# The pressure at which Sn3PbO4 (Cm) attains a specified minimum direct gap

The aim is to find the pressure at which Sn3PbO4 (Cm) attains a minimum direct gap of 1.49 eV (tolerance 0.01 eV). Calculations with PBE in Quantum ESPRESSO are used to answer this. The crystal structures had been relaxed beforehand with rev-vdW-DF2. The runs were restricted to 0, 0.5, 1 and 2 GPa, and no other settings can be evaluated.

The search begins at 0.5 GPa, which gives 1.46 eV. The value falls short of the target, and one run alone does not indicate the direction of change. A second run at 2 GPa yields 1.37 eV. From the last two runs, a linear estimate puts the target at approximately 0.00 GPa. The nearest setting that can be used is 0 GPa, which gives 1.49 eV. The value is sufficiently close to the target of 1.49 eV, and the search is complete after three runs.

For reference, every run from the preceding account is given below in the sequence in which it was made.

```
pressure (GPa)  minimum direct gap (eV)
0.5                                1.46
2                                  1.37
0                                  1.49
```